### Finding a target elastic constant C33 within crystals of three elements

The search covers 14 crystals of three elements. Goal: an elastic constant C33 of 233.7 GPa, within 10.0 GPa. Each candidate is run separately with PBEsol in VASP. The mean nearest-neighbour distance of every candidate is known from earlier calculations and listed below.

```
candidate          mean nearest-neighbour distance (Å)
LiYO2 (I4_1/amd)                                2.2226
NaScS2 (R-3m)                                   2.6419
BaMg2Sb2 (P-3m1)                                3.0071
TaNbAg2 (P4/mmm)                                2.7681
ZrSiS4 (I4_1/amd)                               2.2073
AgReO4 (I4_1/a)                                 1.8735
SrAlSn (P6_3/mmc)                               2.9287
Be2SeS (I-42d)                                  2.1334
NaSbS2 (R-3m)                                   2.7856
Si5SnN8 (I-4)                                   1.7568
BaCdPt (P-6m2)                                  2.9635
AlInP2 (P3m1)                                   2.4118
CaPd2P2 (I4/mmm)                                2.4687
FeCo2Ni (P4/mmm)                                2.4448
```

Among crystals of three elements, those with a larger mean nearest-neighbour distance mostly have a lower elastic constant C33, according to earlier results. The choice follows that.

To begin, AlInP2 was calculated. It gives 153.1 GPa. To bring the value up, the next candidate has a smaller mean nearest-neighbour distance: ZrSiS4 (2.2073 Å). It returns 228.3 GPa. That matches 233.7 GPa within the tolerance, so this is the crystal.